### Finding a crystal with a chosen minimum direct gap among crystals that contain aluminium

We have 14 crystals that contain aluminium. We want one with a minimum direct gap of 5.708 eV, give or take 0.100 eV. Each candidate is calculated in turn, using PBEsol in VASP 6.6.1. We already know the mean nearest-neighbour distance of every candidate from earlier calculations. Here they are.

```
candidate	structure	mean nearest-neighbour distance (Å)
AlInSe3	Cm	2.5136
AlGaCO	P6_3mc	1.9297
Al5GaN6	Amm2	1.9017
Al3GaSb4	P-4m2	2.6639
NaAlGe	half-Heusler	2.7323
Al6GaP7	R3m	2.3661
Al6GaSbAs6	Cm	2.4712
AlIn2Cu3O6	P-3m1	1.9014
Al8C4S3O	R3m	1.9885
Al2SiO5	P-1	1.7253
AlIn3AsP3	P3m1	2.4899
AlGaO3	R3c	1.8852
Al2InN3	C2/m	2.0756
Al4CdSnO8	C2/m	1.9057
```

Among crystals that contain aluminium, a larger mean nearest-neighbour distance mostly goes with a smaller minimum direct gap. This guides our choice.

Candidate one is Al6GaSbAs6, with a result of 1.019 eV.

To bring the value up, the next candidate has a smaller mean nearest-neighbour distance: AlGaO3 (1.8852 Å). The result is 3.973 eV.

Since the value is too low, a crystal with a smaller mean nearest-neighbour distance is chosen next. This is Al2SiO5, with 1.7253 Å, and it gives 5.646 eV.

This crystal is the one we were looking for.